The aim here is to find at which biaxial strain in the (0001) plane the volume per atom of WPb2 (P6_222) comes to 22.417 Å³, within 0.050 Å³. I answer this with PET-MAD-S 1.6 calculations in UPET. Calculations can be carried out only at the following settings: -2, -1, 0, +1 and +2 %.

I began at 0 % and obtained 22.172 Å³. The value obtained so far was too low. Since stretching a crystal usually gives it more volume, I chose +2 % as the next setting, which gave 22.611 Å³. The last two runs, joined by a straight line, point to about +1.1 %. At +1 %, the closest available setting, I obtained 22.432 Å³. This lies within the tolerance around the target of 22.417 Å³, so I ended the search after three runs.